### Finding the share of Cl replaced by H that gives KCl (rock salt) a chosen maximum zone-centre vibration frequency

At which share of Cl replaced by H does the maximum zone-centre vibration frequency of KCl (rock salt) reach 363.6 cm⁻¹, within 30.0 cm⁻¹? This section answers the question with PBEsol calculations in Quantum ESPRESSO. Keep in mind that the settings are fixed in advance. Only 0, 25, 50, 75 and 100 % can be used.

The first run, at 0 %, gives 150.6 cm⁻¹.
The first run used a setting at one end of the range, and its value came out too low. Only settings on one side remain, so the next run uses 50 %. It gives 469.5 cm⁻¹.
From the last two runs, a linear estimate gives about 33 %. The run at 25 %, the nearest setting available, yields 376.9 cm⁻¹.
This meets the tolerance, and the search finishes.